**Searching crystals of four elements for a target maximum zone-centre phonon frequency without LO shift**

Among 11 crystals of four elements, the workflow searches for one with a maximum zone-centre phonon frequency without LO shift of 260.82 cm⁻¹ within 20.00 cm⁻¹. The maximum zone-centre phonon frequency without LO shift is obtained from MACE-MPA-0 calculations in MACE 0.3.16, one candidate at a time. The following table gives the mean nearest-neighbour distance of the candidates, as obtained in earlier calculations.

```
candidate,structure,mean nearest-neighbour distance (Å)
FeCoNi9Pt,P4mm,2.496
Ta2CuAgO6,R32,2.053
BaZrAg2Te4,Cmm2,2.854
Zr2HfTiN2,Amm2,2.184
SrHf2SnO6,P4/mmm,2.239
Pd3PtSiGe3,Pm,2.491
ScGeSbS4,I-4m2,2.631
ZrSi2SnC2,Imm2,2.083
LuSc2AlO6,R3,2.007
NiPdRu2Si4,Pm,2.399
Mg2ZrSiO6,R3,1.899
```

In earlier results for crystals of four elements, the maximum zone-centre phonon frequency without LO shift mostly falls as the mean nearest-neighbour distance rises, so that a larger mean nearest-neighbour distance goes with a lower maximum zone-centre phonon frequency without LO shift. The candidates are chosen accordingly.

For the first candidate, ZrSi2SnC2, the calculation gives 661.43 cm⁻¹. Because the value is too high, the search turns to ScGeSbS4, which has a larger mean nearest-neighbour distance (2.631 Å). The calculation gives 262.85 cm⁻¹. With this result inside the tolerance, the crystal is identified, and the workflow stops after two runs.